The goal is the biaxial strain in the (110) plane that brings the mean nearest-neighbour distance of ZrGeO4 (I4_1/a) to 1.8402 Å, with a tolerance of 0.0004 Å. The runs use PBEsol in Quantum ESPRESSO. The available runs cover -1.2, 0, +1.2 and +2.4 % and no other settings.

Starting at +1.2 %, the calculation gives 1.8411 Å.

The value so far is too high. Since stretching a crystal usually moves its atoms apart, the search moves to 0 %, which gives 1.8401 Å. This value falls within the tolerance, and the search concludes.